Screening crystals that contain zinc by band gap

Of 14 crystals that contain zinc, we looked for one with a band gap of 0.816 eV to within 0.090 eV, calculating the band gap with PBEsol in FLEUR for one candidate at a time. The structures had been relaxed beforehand with HSE06.

The mean atomic mass was already known for each candidate and is listed below.

| candidate | structure | mean atomic mass (u) |
|---|---|---|
| MgZn2P2 | P-3m1 | 43.4 |
| ZnSnP2 | I-42d | 61.5 |
| ZnHgPbSe3 | P3m1 | 118.3 |
| ZnS | P6_3mc | 48.7 |
| Zn2SeS | P-4m2 | 60.4 |
| Zn2GaPN4 | I-4 | 35.9 |
| ZnCdPbSe3 | P3m1 | 103.7 |
| Zn2InCuS4 | I-42m | 54.7 |
| ZnTe | P6_422 | 96.5 |
| ZnGa2O4 | spinel | 38.4 |
| ZnAl2SiAs4 | I-42m | 55.9 |
| BaZnO2 | Cmcm | 58.7 |
| HfZn2SiO6 | R3 | 43.3 |
| Sc2ZnO4 | R3m | 31.3 |

Earlier results for crystals that contain zinc showed that those with a higher mean atomic mass mostly had a smaller band gap, and this guided the choice.

1. The search began with BaZnO2, at 2.198 eV.
2. Since the result was too high, we chose ZnTe, with a higher mean atomic mass of 96.5 u. It gave 0.319 eV.
3. The value fell short of the target, so we moved to a lower mean atomic mass and took ZnSnP2 (61.5 u), which gave 0.767 eV.

This crystal was the one sought, which ended the search.